## The hunt for a set maximum zone-centre phonon frequency without LO shift among crystals that contain tellurium

Calculations with Stillinger-Weber in LAMMPS are made one candidate at a time, to find which of 10 crystals that contain tellurium has a maximum zone-centre phonon frequency without LO shift of 417.62 cm⁻¹, within 7.00 cm⁻¹.

Each candidate's volume per atom has been calculated before, and the values are listed below.

| candidate | volume per atom (Å³) |
|---|---|
| Zn7HgTe2S6 (P3m1) | 22.8 |
| Hg6TeSe3S2 (Pm) | 27.9 |
| Zn4Te2SeS (P3m1) | 24.9 |
| Hg5TeSe4 (Imm2) | 29.2 |
| Zn2Cd2TeSe3 (Pmm2) | 26.6 |
| Zn6CdTe5Se2 (R3m) | 27.4 |
| Zn4TeSe2S (Amm2) | 23.6 |
| Cd2TeSe (R3m) | 30.7 |
| Cd4TeS3 (P-43m) | 27.0 |
| Cd4HgTe3Se2 (R3m) | 31.4 |

Previous results offer a hint for crystals that contain tellurium: where the volume per atom is larger, the maximum zone-centre phonon frequency without LO shift is mostly lower. The search starts with Zn6CdTe5Se2, which gives 305.02 cm⁻¹. Since the value is below the target, Zn4TeSe2S follows, its volume per atom of 23.6 Å³ being smaller. It returns 413.51 cm⁻¹. That matches the target of 417.62 cm⁻¹, so this crystal is the one sought.